Mg4SiSnO8 (F-43m): the biaxial strain in the (001) plane that gives the wanted mean nearest-neighbour distance

Calculations with PBE in VASP are used to find the biaxial strain in the (001) plane at which Mg4SiSnO8 (F-43m) has a mean nearest-neighbour distance of 1.8934 Å, to within 0.0007 Å. No settings other than -1.5, 0, +1.5 and +3 % were considered in the runs.

The first calculation, at 0 %, results in 1.8874 Å.

It is known that stretching a crystal usually moves its atoms apart. As the current value is too low, +1.5 % is run next and gives 1.8904 Å.

A straight line through the last two runs reaches the target at about +3.0 %. The nearest available setting, +3 %, gives 1.8932 Å.

The target is thus met within the tolerance after three runs.

Each run described above is listed in the table, in order of execution.

| strain (%) | mean nearest-neighbour distance (Å) |
|---|---|
| 0 | 1.8874 |
| 1.5 | 1.8904 |
| 3 | 1.8932 |